The aim was to find the pressure at which the maximum zone-centre phonon frequency without LO shift of SiGe (P3m1) reached 491.6 cm⁻¹, within 1.0 cm⁻¹. This was answered with PBE calculations in GPAW. Runs were possible only at the following settings: 0, 1, 2, 3 and 4 GPa.

At 0 GPa, the first run gave 475.1 cm⁻¹. With the first run already at the end of the available settings and its result too low, only one side was left to search. The run at 1 GPa followed and gave 481.0 cm⁻¹. A straight line through the last two runs reached the target at about 2.8 GPa. The nearest setting available, 3 GPa, gave 492.2 cm⁻¹. The result fell within the tolerance, and no further runs were needed.